# Searching films with (010) faces for a given ionisation energy

Task: search 15 films with (010) faces for an ionisation energy of 7.81 eV within 0.10 eV, running PBE in CP2K 2026.2 for one candidate at a time. Start from mean nearest-neighbour distance, known for each candidate from earlier calculations.

```
candidate       crystal structure                     film  mean nearest-neighbour distance (Å)
TiO2(010)                    Pnma                    7.5 Å                                 1.83
Ta2O5(010)                   Pmmn                   19.5 Å                                 1.90
SnSiO4(010)                  Cmmm                    6.4 Å                                 1.87
TiGeO4(010)                  Cmmm                    9.6 Å                                 1.91
AlAgSeS(010)                   Cc                   12.2 Å                                 2.38
Sc2GaN3(010)                 Immm                    4.5 Å                                 2.14
Ta2AsP(010)                  Imm2                    3.4 Å                                 2.46
Ge2TeS(010)                    Cm                   12.1 Å                                 2.52
ScAlIn2N4(010)                  –   9 Å, Al at the surface                                 2.18
Nb2O5(010)                   Pmmn                   12.9 Å                                 1.87
HfO2(010)                  Pca2_1                    5.1 Å                                 1.99
ScAlGaN3(010)                Imm2                    8.8 Å                                 2.09
Sr2BrCl3(010)                   –  13 Å, Br at the surface                                 2.91
GaInN2(010)                Pmc2_1                    5.9 Å                                 1.98
ZrTiO4(010)                  P2/c                   11.0 Å                                 1.92
```

Earlier results for films with (010) faces show that a larger mean nearest-neighbour distance mostly goes with a lower ionisation energy. This guides the choice.

Candidate 1 is Ge2TeS(010), which gives 4.96 eV. To bring the value up, we choose a smaller mean nearest-neighbour distance. TiO2(010) has 1.83 Å and gives 7.85 eV. Its value matches 7.81 eV within the tolerance, so this is the crystal looked for.